We want to find the pressure that brings the lattice parameter a of In3Ni2Pd (Cmmm) to 5.23 Å, give or take 0.01 Å, using PET-OMAD-S in UPET 0.3.1. Runs can be done at 0, 3, 6 and 12 GPa, but not at any setting in between or beyond.

At 0 GPa, the first result is 5.36 Å. The value we have is too high, and we know that pressure usually shortens the lattice parameters. That points us to 3 GPa. This run gives 5.33 Å.

From a straight line through the two latest results, the target should be reached at about 13.0 GPa. Running at 12 GPa, the nearest option, gives 5.23 Å. This result is close enough, so no further runs are needed.

Here is the full list of runs, kept in the order in which we made them.

| pressure (GPa) | a (Å) |
|---|---|
| 0 | 5.36 |
| 3 | 5.33 |
| 12 | 5.23 |